**Selecting from crystals of four elements for a required maximum zone-centre phonon frequency without LO shift**

The question here is which of 11 crystals of four elements has a maximum zone-centre phonon frequency without LO shift of 716.3 cm⁻¹, within 20.0 cm⁻¹. We calculate the maximum zone-centre phonon frequency without LO shift for one candidate at a time, using PET-OMAD-S in UPET.

We start from results that are already available. Earlier calculations give the following values of mean nearest-neighbour distance for the candidates.

| candidate | mean nearest-neighbour distance (Å) |
|---|---|
| ZrTiTa2Si4 (Pm) | 2.51 |
| Zn3Cd2Te3Se2 (R3m) | 2.61 |
| RbAg2SbTe4 (I-42m) | 2.87 |
| TaNb2CN2 (Immm) | 2.16 |
| KLaSn2Te6 (P4/mmm) | 3.12 |
| Y3Al2InN6 (P3m1) | 2.07 |
| Cs2GeCS (P-6m2) | 2.67 |
| AlSbPN (P3m1) | 2.19 |
| Sn4TeSeS2 (Cmmm) | 2.94 |
| ScAlMgO4 (R3m) | 1.93 |
| In3SbAsP (Cm) | 2.61 |

In crystals of four elements, as earlier results show, the maximum zone-centre phonon frequency without LO shift mostly decreases as the mean nearest-neighbour distance becomes larger. This served as our guide in the search. We start with In3SbAsP, which gives 302.6 cm⁻¹. The result is below the target. We therefore pick ScAlMgO4, whose mean nearest-neighbour distance is smaller at 1.93 Å, and obtain 706.0 cm⁻¹. With 706.0 cm⁻¹, ScAlMgO4 is within tolerance, so it is the answer. In total we needed two runs.